For Ti4Si3Ge (Fmmm), the question is which strain along [001] under uniaxial stress yields a mean nearest-neighbour distance of 2.638 Å within 0.002 Å. Calculations with r2SCAN, carried out in VASP, provide the answer. No settings other than -2.4, -1.2, 0, +1.2 and +2.4 % were considered in the runs.

A first calculation at 0 % gives a value of 2.630 Å. The value is too low, but with only one point the direction is unclear. A run at +2.4 % gives 2.613 Å. From a linear estimate based on the last two runs, the target should lie near −1.1 %. A run at the nearest available setting, −1.2 %, gives 2.639 Å. This meets the target of 2.638 Å within the tolerance, which concludes the search after three runs.

Taken together, the runs described above are shown in the table that follows, in the order they were completed.

| strain (%) | mean nearest-neighbour distance (Å) |
|---|---|
| 0 | 2.630 |
| 2.4 | 2.613 |
| −1.2 | 2.639 |